Worked exercise: using PBEsol in CP2K 2026.2, determine the biaxial strain in the (001) plane for which the minimum direct gap of LiAg3Cl4 (C2/m) equals 1.15 eV to within 0.01 eV. Before these calculations were made, each structure was relaxed using PBE. Only the settings -1.5, 0, +1.5 and +3 % can be computed. Intermediate values are not available.

Starting at 0 %, the result is 1.25 eV. We are above the target, but with only one point we cannot say which way to move. A run at +1.5 % gives 1.20 eV. Drawing a straight line through the two most recent results, we expect the target near +3.0 %. We therefore run at +3 %, the closest setting to hand, and obtain 1.15 eV. This lies within the tolerance, so we are finished after three runs.